# W4MoN5 (P-6m2): search over biaxial strain in the (0001) plane for a target mean nearest-neighbour distance

Target for W4MoN5 (P-6m2): a mean nearest-neighbour distance of 2.169 Å, within 0.001 Å. I change the biaxial strain in the (0001) plane and calculate each setting with PET-MAD-S 1.6 in UPET 0.3.1. My runs have to be done at one of -1.6, -0.8, 0, +0.8 and +1.6 %.

At 0 % the result is 2.173 Å.

The current value is too high, and stretching a crystal usually moves its atoms apart. That points me to −1.6 %, which came out at 2.164 Å.

A straight line through the last two runs reaches the target at about −0.71 %. The nearest setting available is −0.8 %, which gives 2.169 Å.

Good enough: the result is within tolerance, and I made three runs in total.